Let's find a crystal among 13 crystals that contain cadmium whose formation energy is -0.608 eV/atom, within 0.050 eV/atom. We run SIESTA with AM05 on one candidate at a time. We start from what earlier calculations tell us about the mean nearest-neighbour distance of each candidate:

```
candidate           mean nearest-neighbour distance (Å)
NaCd3 (Cu3Au type)                               3.1415
La6InCdC2 (P4/mmm)                               2.8063
KCdI2Br (P4/mmm)                                 3.0935
CdCu3O4 (P3m1)                                   1.9624
ZnCd3Te3Se (R3m)                                 2.6700
Zn3CdO4 (Pm)                                     1.9976
Cd2SeS (P-4m2)                                   2.5554
ZnCd3O4 (Cmmm)                                   2.2288
MgCd3O4 (P3m1)                                   2.1199
Cd2PCl (R-3m)                                    2.7241
MgCd2HgSe4 (Cm)                                  2.6360
CdSe (rock salt)                                 2.8258
Cd2AgAuPb2 (F222)                                2.9269
```

To choose the next candidate, we lean on earlier results for crystals that contain cadmium, which show that those with a larger mean nearest-neighbour distance mostly have a higher formation energy.

We begin with NaCd3. The calculation gives -0.015 eV/atom. The result exceeds the target. The next choice, ZnCd3Te3Se, has a smaller mean nearest-neighbour distance of 2.6700 Å and gives -0.335 eV/atom. If we draw a straight line through the last two points, the target sits near a mean nearest-neighbour distance of 2.2678 Å. The nearest remaining candidate is ZnCd3O4, at 2.2288 Å, which gives -1.149 eV/atom. A straight line through the two latest results crosses the target at a mean nearest-neighbour distance of about 2.5220 Å. So we pick Cd2SeS, with 2.5554 Å, and get -0.603 eV/atom. That settles it: this is the crystal we were looking for, found after four runs.